The goal is a crystal with a minimum direct gap of 1.438 eV. A deviation of up to 0.100 eV is accepted. There are 11 films with (100) faces to choose from. We calculate them one by one with PBE in the unnamed plane-wave code. The table below gives the mean nearest-neighbour distance of every candidate. These values come from earlier calculations.

| candidate | crystal structure | film | mean nearest-neighbour distance (Å) |
|---|---|---|---|
| ZnHg2TeS2(100) | Imm2 | 4.3 Å | 2.4142 |
| HfO2(100) | P4_2/nmc | 5.4 Å | 2.0663 |
| Y2ScInN4(100) | I4/mmm | 4.8 Å | 2.2341 |
| Li2GeO3(100) | Cmc2_1 | 4.8 Å | 1.8033 |
| ZrHfO4(100) | P2_1 | 15.3 Å | 2.0604 |
| ZnCd4Te5(100) | Imm2 | 6.9 Å | 2.7513 |
| Ta2O5(100) | Cmmm | 9.7 Å | 1.9272 |
| TiWO5(100) | Pmn2_1 | 3.8 Å | 1.7792 |
| BaZrO3(100) | I4/mcm | 11.9 Å | 2.1679 |
| Ga6Sb2AsP3(100) | C2 | 18.4 Å | 2.4466 |
| CsAuBr3(100) | I4/mmm | 7.9 Å | 2.7435 |

The choice follows a trend seen in earlier results for films with (100) faces. Those with a larger mean nearest-neighbour distance mostly have a smaller minimum direct gap. The search begins with BaZrO3(100), which gives a minimum direct gap of 3.603 eV. Since the result is too high, CsAuBr3(100) comes next. Its mean nearest-neighbour distance of 2.7435 Å is larger. The calculation gives 1.436 eV. The crystal matches the target within the tolerance. The search ends.